For Ru (hcp), the shear strain between [0001] and [11-20] is sought at which the mean nearest-neighbour distance equals 2.608 Å within a tolerance of 0.002 Å. The mean nearest-neighbour distance is calculated with optB88-vdW using VASP. Calculations are available only at 0, +1.5, +3 and +4.5 %.

Starting at 0 %, the calculation gives 2.655 Å. A value that is too high at the very edge of the range leaves only one direction open. Accordingly, +1.5 % is tried next, with a result of 2.639 Å. On a linear estimate from the last two points, the target would be met at about +4.4 %. A run at +4.5 %, the nearest setting available, gives 2.608 Å. This meets the target of 2.608 Å. The search ends at +4.5 %, with 2.608 Å, after three runs.

The following table gives all runs in the order in which they were made.

| strain (%) | mean nearest-neighbour distance (Å) |
|---|---|
| 0 | 2.655 |
| 1.5 | 2.639 |
| 4.5 | 2.608 |